### Matching a prescribed elastic constant C11 within crystals that contain gallium

Which of 8 crystals that contain gallium has an elastic constant C11 of 300 GPa, to within 10 GPa? The elastic constant C11 is obtained candidate by candidate from SevenNet-0 calculations in SevenNet.

The volume per atom of every candidate is known from earlier calculations and is given in the following table.

```
candidate	structure	volume per atom (Å³)
AlGa3O6	R3	9.732
YGa2InN4	P-42m	14.464
GaIn3Sb2As2	P3m1	31.448
Ga4Sb3P	P-43m	27.420
GaCuSn2O6	R3	11.824
Ga2In3As3N2	R3m	21.755
Ga2InP3	I-4m2	22.505
GaB4AsP4	R3m	13.636
```

Earlier calculations on crystals that contain gallium indicate that volume per atom and elastic constant C11 mostly move in opposite directions: a larger volume per atom usually accompanies a lower elastic constant C11. The candidates are chosen accordingly.

For the first candidate, GaB4AsP4, the calculation gives 192 GPa. Since the result is too low, AlGa3O6 is chosen next for its smaller volume per atom (9.732 Å³). Its calculation yields 355 GPa. A straight line through the last two results places the target at a volume per atom of about 11.049 Å³. Of the remaining candidates, GaCuSn2O6 comes closest (11.824 Å³) and gives 263 GPa. The search ended without a match. The results so far and the rule that guided the search place the wanted crystal at a volume per atom between 9.732 Å³ and 11.824 Å³, but none of the untried candidates lies in that range. The closest result was that of GaCuSn2O6, at 263 GPa.